Finding a crystal of the required density of states near the Fermi level among crystals that contain cadmium

Runs with rev-vdW-DF2 in Quantum ESPRESSO are made on 11 crystals that contain cadmium, one candidate at a time, to find one with a density of states near the Fermi level of 0.18 states/eV per atom to within 0.02 states/eV per atom. Earlier calculations give the following values of volume per atom for the candidates.

| candidate | volume per atom (Å³) |
|---|---|
| CdSnSe2 (P4mm) | 27.0 |
| CdPbTe2 (P-6m2) | 41.9 |
| CdSiNCl (P3m1) | 18.1 |
| Mg2CdGeS4 (Cm) | 19.0 |
| CdSnPbTe4 (R3m) | 31.3 |
| ZnCdO2 (P4/mmm) | 12.2 |
| CdSiSbCl (P3m1) | 28.6 |
| CdO (rock salt) | 13.3 |
| Cd2TeSe (P4/nmm) | 25.5 |
| CdSnO2 (P4/nmm) | 16.2 |
| CdSiF6 (P4/mmm) | 17.6 |

Earlier results for crystals that contain cadmium show that those with a larger volume per atom mostly have a higher density of states near the Fermi level, which guides the choice here.

1. The first candidate is CdSnPbTe4, and its density of states near the Fermi level comes out as 0.59 states/eV per atom.
2. Since that is too high, ZnCdO2 is run next for its smaller volume per atom (12.2 Å³). It gives 0.08 states/eV per atom.
3. Linear estimate from the last two results: a volume per atom of about 15.9 Å³. The closest remaining candidate is CdSnO2, at 16.2 Å³, which gives 0.19 states/eV per atom.

This crystal meets the target of 0.18 states/eV per atom, so no further candidates need checking.